This search looks for the biaxial strain in the (0001) plane that gives GaInSeS (R3m) a band gap of 1.110 eV, within 0.040 eV. All runs use HSE06@PBE in GPAW. The crystal structures had been relaxed with PBE+D3(BJ) before these calculations. Runs can only be done at the following settings: -1.6, -0.8, 0, +0.8 and +1.6 %.

We start at −1.6 % and get 1.764 eV. The first run already used the setting at one end of the range, and the result came out too high. That leaves only the settings on one side, so the next run uses −0.8 %, which gives 1.558 eV. A linear estimate based on the last two runs lands at about +0.94 %. The run at the nearest setting, +0.8 %, gives 1.125 eV. This falls inside the tolerance, so the search is finished.